Let's find the strain along [11-20] under uniaxial stress at which the volume per atom of CdS (wurtzite) hits 25.10 Å³, within 0.02 Å³. We use LAMMPS with Stillinger-Weber for each run. The settings we can run are 0, +1, +2 and +3 %, and those are the only ones available to us.

The first run is at 0 %, and it gives 24.83 Å³.

The value so far is too low. We know that stretching a crystal usually gives it more volume, so the next setting should be on the side this points to. That is +1 %, and it gives 24.97 Å³.

Putting a straight line through the last two results puts the target at roughly +1.9 %. The closest setting is +2 %, and there we get 25.11 Å³.

The answer is +2 %, with 25.11 Å³. That makes three runs altogether.